## Crystals that contain tellurium: selecting by density of states near the Fermi level

Question: which of 11 crystals that contain tellurium has a density of states near the Fermi level of 0.275 states/eV per atom, within 0.008 states/eV per atom? The density of states near the Fermi level is calculated with PBE+rVV10L in VASP 6.6.1, one candidate at a time. Structures: relaxed first with PBE, a separate method.

Candidates and their known mean atomic mass:

| candidate | structure | mean atomic mass (u) |
|---|---|---|
| Ag6TeC | P-6m2 | 98.4 |
| Ag2As2TeSe2S3 | Cm | 74.7 |
| Li6TeC | P-6m2 | 22.7 |
| In2TeN | R-3m | 92.8 |
| Cd2SnTe3 | I4/mmm | 121.1 |
| Au6TeC | P-6m2 | 165.2 |
| Ga2GeTe4 | I-4m2 | 103.2 |
| Zn2SnTe3 | I4/mmm | 105.4 |
| Cu6TeC | P-6m2 | 65.1 |
| Au2As2TeSe2S3 | Cm | 92.6 |
| Cu2As2TeSe2S3 | Cm | 65.9 |

Among crystals that contain tellurium, earlier results link the two properties. When the mean atomic mass is higher, the density of states near the Fermi level is mostly higher. The choice follows this.

Zn2SnTe3 is calculated first. It gives 0.307 states/eV per atom. Too high. Next comes a crystal with a lower mean atomic mass, Ag6TeC (98.4 u). Result: 0.270 states/eV per atom. The result is within the tolerance. The search ends with this crystal.